The aim was to find which of 16 crystals of space group I-4m2 had an elastic constant C13 of 34 GPa, within 4 GPa. The elastic constant C13 was calculated for one candidate at a time with PET-OMAD-S in UPET. The table below lists the volume per atom of the candidates, taken from earlier calculations.

\begin{tabular}{lr}
\hline
candidate & volume per atom (Å³) \\
\hline
In3SbP2 & 28.22 \\
Zn4BeS5 & 18.15 \\
InAg2IN2 & 17.12 \\
TiNiRuSi2 & 13.71 \\
HfNiRuSi2 & 14.14 \\
HfMoN & 13.16 \\
YSc2InN4 & 12.34 \\
Al2InSb3 & 30.82 \\
Mg2CdS3 & 23.24 \\
Al3As2N & 17.75 \\
TiSi2C3 & 11.22 \\
Ge5C & 18.69 \\
Ga2InAs3 & 24.50 \\
ZrNiRuSi2 & 14.30 \\
GaIn2N3 & 14.05 \\
ZnCd2Te3 & 32.09 \\
\hline
\end{tabular}

The choice of the next candidate was guided by earlier results for crystals of space group I-4m2: in these, a larger volume per atom was mostly found together with a lower elastic constant C13.

The search began with InAg2IN2, whose elastic constant C13 came out as 62 GPa. To bring the value down, a larger volume per atom was needed. Mg2CdS3, with a volume per atom of 23.24 Å³, came next and gave 51 GPa. Since the value was too high, Ga2InAs3 was calculated next, as its volume per atom of 24.50 Å³ was larger. The result was 46 GPa. A linear estimate from the last two results placed the target near a volume per atom of 27.52 Å³. The closest remaining candidate was In3SbP2, at 28.22 Å³, which gave 45 GPa. Being too high, this pointed to a crystal with a larger volume per atom. The choice was Al2InSb3, with 30.82 Å³, and it gave 36 GPa. This crystal satisfied the target within the tolerance, and no further candidates were checked.